Among 11 crystals that contain aluminium, we search for an effective hole mass of 0.23 mₑ, with a tolerance of 0.05 mₑ. The effective hole mass is calculated for one candidate after another, with PBEsol in SIESTA.

Earlier calculations give the band gap for each candidate. They are listed in the table below.

| candidate | band gap (eV) |
|---|---|
| AlInO3 (Cm) | 1.49 |
| Al2Ga2BiAs3 (Fmm2) | 0.32 |
| Al7BN8 (Cm) | 4.08 |
| Al2GaBN4 (I-4) | 2.99 |
| AlGaAg2Se4 (I-4) | 0.75 |
| AlBN2 (Pmc2_1) | 3.94 |
| SrTiAl2O6 (R32) | 1.94 |
| NaMg2AlSe4 (I-42m) | 2.43 |
| TaAlSn2O6 (P4/mmm) | 1.03 |
| Al2O3 (R-3) | 5.68 |
| Al4BiSb3 (Cm) | 0.79 |

I used a trend from earlier results for crystals that contain aluminium. In these, a larger band gap mostly comes with a larger effective hole mass. First we calculate TaAlSn2O6. It gives 0.35 mₑ. That value is too high. We move to a smaller band gap and take AlGaAg2Se4, whose band gap is 0.75 eV. The result is 0.25 mₑ. The target is met by AlGaAg2Se4, at 0.25 mₑ. In total we made two runs.